# Searching among crystals of space group Pa-3 for a target elastic constant C44

Which of 12 crystals of space group Pa-3 has an elastic constant C44 of 23.7 GPa, within 4.0 GPa? To answer this, candidates are calculated one after another with PBEsol in VASP 6.6.1. Values of formation energy from earlier calculations are collected for all candidates in the following table.

<table>
<tr><th>candidate</th><th>formation energy (eV/atom)</th></tr>
<tr><td>RhSe2</td><td>-0.46</td></tr>
<tr><td>PtP2</td><td>-0.78</td></tr>
<tr><td>PdP2</td><td>-0.49</td></tr>
<tr><td>OsSe2</td><td>-0.25</td></tr>
<tr><td>AuSb2</td><td>-0.10</td></tr>
<tr><td>RuSe2</td><td>-0.49</td></tr>
<tr><td>IrO2</td><td>-0.82</td></tr>
<tr><td>TiO2</td><td>-2.95</td></tr>
<tr><td>PtSb2</td><td>-0.50</td></tr>
<tr><td>PtAs2</td><td>-0.55</td></tr>
<tr><td>CdSe2</td><td>-0.32</td></tr>
<tr><td>OsS2</td><td>-0.51</td></tr>
</table>

The next candidate was chosen using a trend from earlier results for crystals of space group Pa-3: a higher formation energy mostly goes with a lower elastic constant C44.

IrO2 is calculated first, with a result of 171.8 GPa.

Too high, so a crystal with a higher formation energy is tried: AuSb2, at -0.10 eV/atom, which gives 23.9 GPa.

This is within the tolerance, and the search ended after two runs with this crystal.